Among 16 crystals of space group R3m, one is sought whose mean nearest-neighbour distance lies within 0.0300 Å of 3.1262 Å. Each candidate is calculated in turn with PET-MAD-S 1.6 in UPET. Known mean atomic mass of the candidates:

| candidate | mean atomic mass (u) |
|---|---|
| B5SbAsP3 | 34 |
| SnPbTeS | 121 |
| Al2CuAg | 56 |
| TiTa2NbN4 | 70 |
| SiSn3 | 96 |
| NaAgBrF | 57 |
| MgSnSeS | 64 |
| InCuSeS | 72 |
| ZnCdSe2 | 84 |
| Al7Sb6As | 71 |
| TiTaCN | 64 |
| MgZn4S5 | 45 |
| Si3Sn2Pb3 | 118 |
| Mg5Te4S | 66 |
| BaHfBiSb | 162 |
| Al2Ga2As3N | 54 |

Earlier results for crystals of space group R3m show that those with a higher mean atomic mass mostly have a larger mean nearest-neighbour distance. This guides the choice of candidates.

First to be calculated is Mg5Te4S, with 2.6869 Å. The result falls short of the target. The next candidate therefore has a higher mean atomic mass: Si3Sn2Pb3 (118 u), which gives 2.6929 Å. Too low. Moving to a higher mean atomic mass, the search takes BaHfBiSb, whose mean atomic mass is 162 u, and obtains 3.1100 Å. The crystal sought has thus been found, and the search is complete.